The question here is at which biaxial strain in the (001) plane the mean nearest-neighbour distance of HgSe (zinc blende) reaches 2.6721 Å, within 0.0008 Å. I answered it with PBEsol calculations in VASP 6.6.1. Runs are possible only at the following settings: -1.2, 0, +1.2 and +2.4 %.

The first run, at +1.2 %, gives 2.6663 Å. So far the result is too low. Since stretching a crystal usually moves its atoms apart, the next setting should be +2.4 %. The run with +2.4 % gives 2.6720 Å. This result is within the tolerance of the target. The search ends here.